The question is at which biaxial strain in the (001) plane the maximum atomic spin moment of Fe3Co2 (Fmmm) reaches 2.38 μB, within 0.01 μB. I answered it with LDA calculations in SIESTA. These values rest on structures relaxed with PBEsol. Runs are possible only at 0, +0.75, +1.5 and +2.25 %.

Starting at +1.5 % gives 2.42 μB.

That is too high, and one run does not show which way to go, so the second run is at +0.75 %. It gives 2.38 μB.

The result is within the tolerance. The search is finished after two runs.